Among 10 crystals that contain cadmium, I looked for one with a formation energy of -1.41 eV/atom (within 0.04 eV/atom), calculating candidates one by one with PBE in VASP.

For each candidate, the volume per atom from earlier calculations is as follows.

\begin{tabular}{lrr}
\hline
candidate & structure & volume per atom (Å³) \\
\hline
MgCd3O4 & Cm & 15.75 \\
BaCd2P2 & P-3m1 & 26.23 \\
Cd8TeSe3S4 & Pm & 28.62 \\
CdPbSe2 & P3m1 & 34.77 \\
Cd2AsBr & P3m1 & 33.28 \\
Sr2Cd5Ag5 & P-6m2 & 24.21 \\
MgZn2Cd2Te5 & R3m & 33.22 \\
MgCdSn2O6 & Cm & 13.67 \\
Rb2HfCdS4 & P-6m2 & 32.20 \\
Zn2Cd2HgSeS4 & Cm & 24.43 \\
\hline
\end{tabular}

Among crystals that contain cadmium, a larger volume per atom has generally gone together with a higher formation energy in earlier results. The selection here is guided accordingly.

Starting with MgZn2Cd2Te5, the result is -0.53 eV/atom. Since the result is above the target, I chose a crystal with a smaller volume per atom, namely MgCd3O4 (15.75 Å³), which gave -1.40 eV/atom. This is the crystal in question, and the search ends after two runs.